The aim is to determine the biaxial strain in the (001) plane for which Li2FeCoP2 (P-4m2) attains an in-plane stress of 1.12 GPa, within a tolerance of 0.20 GPa. The calculations are carried out in VASP 6.6.1 with PBE. Calculations are available only at the following settings: -1, -0.5, +0.5 and +1 %.

At −1 %, the initial calculation yields −2.47 GPa. So far the result is too low. It is known that more stretching needs more tensile stress. The search therefore moves to +0.5 %, which yields 1.18 GPa. This is close enough to the target of 1.12 GPa to satisfy the tolerance. The search therefore ends, having required two runs.